Goal: find, among 11 crystals of space group Cmmm, a crystal with a maximum atomic spin moment of 0.706 μB, within 0.080 μB. We run r2SCAN in GPAW on one candidate at a time. For each candidate, the mean nearest-neighbour distance is already known from earlier calculations, as shown in the table.

| candidate | mean nearest-neighbour distance (Å) |
|---|---|
| ZnFe5 | 2.485 |
| VCdO3 | 1.890 |
| GaFeCo2 | 2.450 |
| Nb3MoO8 | 2.003 |
| InFe5 | 2.516 |
| Ta2NiO6 | 1.949 |
| Ta2CuO6 | 1.948 |
| GaFe5 | 2.500 |
| Fe2Ni9Pt | 2.472 |
| Nb3VO8 | 1.997 |
| Li2CoCl4 | 2.465 |

Here's a helpful pattern: among crystals of space group Cmmm, the mean nearest-neighbour distance and the maximum atomic spin moment tend to rise together. A larger mean nearest-neighbour distance mostly means a larger maximum atomic spin moment.

We start with Nb3VO8, and its maximum atomic spin moment comes out at 2.130 μB.

Too high. Next is Ta2CuO6, whose mean nearest-neighbour distance is smaller at 1.948 Å, and it gives 0.693 μB.

That matches the target of 0.706 μB within the tolerance, so this crystal is the one we wanted.